This search looks for the biaxial strain in the (0001) plane giving Sc2P3H3O9 (P6_3/m) a volume per atom of 14.698 Å³, with a tolerance of 0.050 Å³. Each run is a PBE calculation in VASP. Worth bearing in mind that runs are limited to 0, +1.2, +2.4 and +3.6 %.

A first calculation at 0 % comes out at 14.427 Å³. +1.2 % was chosen next because stretching a crystal usually gives it more volume and the last value was too low. It comes out at 14.721 Å³. That is within the tolerance of the target, so the search stops here after two runs. For the record, interpolation gives about +1.11 % as the setting for exactly 14.698 Å³.